**Finding a target phonon-limited resistivity at 300 K among crystals of three elements**

The aim is to find, among 11 crystals of three elements, one with a phonon-limited resistivity at 300 K of 38 μΩ cm, to within 2 μΩ cm. Candidates are calculated one after another with PBEsol, using ABINIT.

Earlier calculations give the following values of Fermi velocity for the candidates.

| candidate | structure | mean Fermi velocity (×10⁵ m/s) |
|---|---|---|
| NbVMo2 | F-43m | 6.40 |
| MgCuSn | half-Heusler | 9.96 |
| Al2NiPt | Heusler | 7.99 |
| Ti2AlMo | Heusler | 3.17 |
| TaNb2W | Heusler | 6.31 |
| ZnNiSb | half-Heusler | 8.52 |
| InNiSb | half-Heusler | 7.50 |
| MgScCu2 | Heusler | 5.11 |
| TaNbW2 | Heusler | 7.06 |
| HfMoC | P3m1 | 2.19 |
| SrAlSi | P-6m2 | 5.80 |

In previous results for crystals of three elements, the phonon-limited resistivity at 300 K is mostly lower when the Fermi velocity is higher. That trend guides which candidate to try.

1. Candidate 1 is InNiSb. The calculation gives 11 μΩ cm.
2. Since the value lies below the target, we take MgScCu2, whose Fermi velocity is lower at 5.11 ×10⁵ m/s. Its result is 15 μΩ cm.
3. That is below the target, so the next candidate has a lower Fermi velocity: Ti2AlMo, at 3.17 ×10⁵ m/s. It gives 39 μΩ cm.

So this crystal meets the target 38 μΩ cm, and no further candidates need to be checked.